Which of 15 crystals that contain aluminium has a minimum direct gap of 1.363 eV, to within 0.100 eV? We calculate the minimum direct gap for one candidate at a time, using PBEsol in VASP.

Before we begin, it helps to look at the formation energy of each candidate, known from earlier calculations.

```
candidate,structure,formation energy (eV/atom)
Al4GaSb3P2,R3m,-0.22
Al2AgAuO4,P-6m2,-2.02
ScAlN2,P-4m2,-1.51
Al6AsP5,Pm,-0.55
Al2AgAuS4,P222_1,-0.68
Al3GaB2N6,P31m,-1.12
Al2In3As2P3,Imm2,-0.31
MgAl2SnO6,R32,-2.53
Y3Al4N7,C2/m,-1.41
AlSiCN,P3m1,-0.86
AlGa3SbP3,Pmm2,-0.32
Al7Sb2As2P3,R3m,-0.34
Al5GaAs6,P31m,-0.41
AlGa3P3N,Pmm2,-0.43
Al3In3AsP5,P3m1,-0.34
```

In earlier results for crystals that contain aluminium, the formation energy and the minimum direct gap mostly move in opposite directions, with a higher formation energy going with a smaller minimum direct gap. This tells us which candidate to pick.

The search starts with Al4GaSb3P2, for which we obtain 0.249 eV.

Too low. Following the rule of thumb, we move to a lower formation energy and try AlSiCN (-0.86 eV/atom), which gives 4.104 eV.

Using a linear estimate from the last two results, the target should lie at a formation energy of about -0.40 eV/atom. The nearest candidate left is Al5GaAs6, at -0.41 eV/atom, which gives 1.412 eV.

This is close enough, so this crystal is our answer after three runs.